Finding the biaxial strain in the (0001) plane at which CuPt (R-3m) reaches a set density

Target: a density of 15.75 g/cm³, within 0.02 g/cm³, for CuPt (R-3m). Setting varied: biaxial strain in the (0001) plane. Method: PBEsol in GPAW. No setting other than -1, -0.5, 0, +0.5 and +1 % can be run.

A first calculation at 0 % returns 15.94 g/cm³. The value so far is too high. Since stretching a crystal usually lowers its density, the next run uses +0.5 %, which gives 15.85 g/cm³. The linear estimate from the last two runs is about +1.06 %. The closest setting available is +1 %, which gives 15.76 g/cm³. That result meets the target of 15.75 g/cm³ within the tolerance. The search stops after three runs.